### Finding the strain along [11-20] under uniaxial stress that gives TiTaW2 (P-3m1) a chosen mean nearest-neighbour distance

The aim is to find the strain along [11-20] under uniaxial stress that brings the mean nearest-neighbour distance of TiTaW2 (P-3m1) to 2.6857 Å, to within 0.0008 Å. Calculations use PET-OMAD-S in UPET. Any run has to use one of -1, 0, +1 and +2 %.

The first run, at -1 %, gives 2.7029 Å. Because the first run already sat at one end of the range and came out too high, the search can only move to one side. With 0 %, the result is 2.7023 Å. Still short of the target, though in the right direction, we continue to +1 % and get 2.6942 Å. The linear estimate from the last two runs is about +2.0 %. At +2 %, the nearest setting available, the result is 2.6860 Å. This lies within the tolerance of the target, so the search ends after four runs.